Searching over the strain along [010] under uniaxial stress for a wanted band gap in InCl (Cmcm)

We look for the strain along [010] under uniaxial stress that brings the band gap of InCl (Cmcm) to 0.753 eV (tolerance 0.005 eV), calculating with PBEsol in VASP. Only a fixed set of settings can be run here: -2.4, -1.2, 0, +1.2 and +2.4 %.

A first run at 0 % comes out at 0.727 eV. That falls short of the target. A second run at +1.2 % should show the direction, and it gives 0.751 eV. Close enough to the target of 0.753 eV. The search ends after two runs.